Choosing the share of Sn replaced by Ge that gives Sn3TeSe3S2 (single layer) its target mean nearest-neighbour distance

Which share of Sn replaced by Ge gives Sn3TeSe3S2 (single layer) a mean nearest-neighbour distance of 2.5272 Å, within 0.0080 Å? Runs with PBE in VASP 6.6.1 settle this. We may carry out runs at 0, 33.3, 66.7 and 100 % and at no intermediate or additional settings.

A first calculation at 0 % yields 2.6890 Å. The first run, at the outermost setting, gave a value that is too high. With that, the search can only move in one direction. Next comes 33.3 %, with a result of 2.6164 Å.

Linearly, the target would lie at about 74 %. The closest setting available is 66.7 %. It gives 2.5715 Å. A straight line through the last two runs reaches the target at about 100 %. The nearest available setting is 100 %, which gives 2.5220 Å. This is within the tolerance of the target, so the search ends here.